### The formation energy across crystals that contain phosphorus: a search for one value

Which of 12 crystals that contain phosphorus has a formation energy of −0.2840 eV/atom, within 0.0500 eV/atom? We calculate the formation energy with MS0 in VASP, one candidate at a time.

Earlier calculations give the mean nearest-neighbour distance of each candidate:

| candidate | structure | mean nearest-neighbour distance (Å) |
|---|---|---|
| CaCuP | P6_3/mmc | 2.568 |
| SiSnPb2P4 | I-4 | 2.451 |
| Al3SbAsP | Imm2 | 2.476 |
| CaZrPI | R3m | 2.801 |
| Cu3PS4 | I-42m | 2.159 |
| SrZrPI | R3m | 2.848 |
| AlB2SbP2 | P3m1 | 2.127 |
| InB2SbP2 | P3m1 | 2.167 |
| GaB2SbP2 | P3m1 | 2.116 |
| Al3AsP2 | Imm2 | 2.387 |
| Ga3AsP2 | Imm2 | 2.370 |
| Li3PS4 | I-42m | 2.189 |

Among crystals that contain phosphorus, a larger mean nearest-neighbour distance mostly goes with a lower formation energy, according to earlier results. This guides our next pick. For GaB2SbP2, our first candidate, the formation energy is 0.0005 eV/atom. Since the value lies above the target, we move to a larger mean nearest-neighbour distance and take Li3PS4, at 2.189 Å. It yields −1.0797 eV/atom. The last two results, on a straight line, place the target at a mean nearest-neighbour distance near 2.135 Å. AlB2SbP2 lies closest with 2.127 Å and gives −0.0951 eV/atom. A straight line through the last two results puts the target at a mean nearest-neighbour distance of about 2.139 Å. Of the candidates left, Cu3PS4 comes nearest (2.159 Å), and it gives −0.2528 eV/atom. So this is the crystal we want. The search takes four runs in total.